# Matching a required net spin moment per atom within crystals of space group I4mm

The net spin moment per atom is to be calculated, candidate by candidate, for 10 crystals of space group I4mm until one matches 1.62 μB within 0.06 μB. All runs use revTPSS in VASP 6.6.1. Prior relaxation of the structures used PBEsol. The table lists the density of states near the Fermi level for every candidate, taken from previous calculations.

| candidate | DOS within 0.2 eV of the Fermi level (states/eV per atom) |
|---|---|
| Fe2Co2Ni | 1.047 |
| Fe2CoNi2 | 0.854 |
| BaCaVO4 | 0.357 |
| Fe2NiPt2 | 0.840 |
| CaVPbO4 | 0.261 |
| LaScNiO4 | 0.287 |
| Fe2CoPt2 | 0.681 |
| Fe2NiRu2 | 1.183 |
| FeCoNi | 1.036 |
| CoNiPd | 1.069 |

Guided by earlier results for crystals of space group I4mm, in which the net spin moment per atom is mostly larger where the density of states near the Fermi level is higher, the search proceeds accordingly. For LaScNiO4, the first candidate, the net spin moment per atom comes out as 0.09 μB. Since the value lies below the target, we choose Fe2Co2Ni, a crystal with a higher density of states near the Fermi level (1.047 states/eV per atom). It returns 1.88 μB. The last two results, joined by a straight line, point to a density of states near the Fermi level of roughly 0.937 states/eV per atom. Fe2CoNi2, with 0.854 states/eV per atom, is nearest among those left and returns 1.60 μB. No further candidates need to be examined, since this crystal meets the tolerance.